The mean nearest-neighbour distance of 9 crystals of space group Pnma is calculated one candidate after another with optB88-vdW in CP2K, until one is within 0.0300 Å of 3.1946 Å.

For all candidates the mean atomic mass is known in advance. The values are:

\begin{tabular}{lr}
\hline
candidate & mean atomic mass (u) \\
\hline
SrH2 & 29.9 \\
SrCaSi & 51.9 \\
Al2Ru & 51.7 \\
CsI3 & 128.4 \\
GeO & 44.3 \\
BaH2 & 46.4 \\
HfSi & 103.3 \\
BiSCl & 92.2 \\
ZrSi & 59.7 \\
\hline
\end{tabular}

For crystals of space group Pnma, earlier results indicate that the mean nearest-neighbour distance is mostly larger when the mean atomic mass is higher. This rule guided the next choice.

1. For the first candidate, SrCaSi, the result is 3.0996 Å.
2. The value is under the target. Next is ZrSi, whose mean atomic mass is higher, at 59.7 u. The result is 2.6191 Å.
3. The rule of thumb fails for ZrSi, whose result is further from the target. So the mean atomic mass is not the only relevant quantity. Because the result is too low, CsI3 is calculated next, as its mean atomic mass of 128.4 u is higher. It gives 3.1988 Å.

This is the crystal being searched for, and the search ends after three runs.